The lattice parameter a of PbS (rock salt) was to be brought to 5.779 Å, within 0.006 Å, by choice of the pressure. The runs used PBEsol in VASP 6.6.1. Runs were possible only at the following settings: 0, 1, 2, 3 and 4 GPa.

A first run at 0 GPa gave 5.903 Å. The result up to this point was too high, and pressure usually shortens the lattice parameters. The search therefore went on with 2 GPa, which gave 5.842 Å. A straight line through the last two runs reached the target at about 4.1 GPa. The nearest setting available, 4 GPa, gave 5.783 Å. The result fell within the tolerance, and no further runs were needed.